The aim here is to find the biaxial strain in the (100) plane at which the density of Co4Pd (I4/mmm) reaches 9.52 g/cm³, within 0.02 g/cm³. The calculations use PET-OMat-S in UPET. The settings available for the runs were -1.5, -0.75, 0, +0.75 and +1.5 %, and no others.

At -0.75 %, the first calculation gives 9.70 g/cm³. The value so far is too high. Since stretching a crystal usually lowers its density, the next setting should lie on the side that corrects this, so we try +0.75 %, which gives 9.51 g/cm³. That is close enough to the target of 9.52 g/cm³, and the search stops after two runs. To hit 9.52 g/cm³ exactly, interpolation between the runs suggests about +0.671 %.